# Target minimum direct gap of Li2CdSnS4 (Pmn2_1) via control of biaxial strain in the (010) plane

The question is at which biaxial strain in the (010) plane the minimum direct gap of Li2CdSnS4 (Pmn2_1) equals 1.70 eV, to within 0.01 eV. It is answered by PBE calculations carried out in GPAW. Runs are available only at the following settings: -1.5, 0, +1.5 and +3 %.

Starting at 0 %, the result is 1.92 eV.

This is above the target. One run does not show in which direction to move, so a second run is made at +3 %. It gives 1.70 eV.

The result agrees with the target of 1.70 eV within the tolerance. The search is complete after two runs.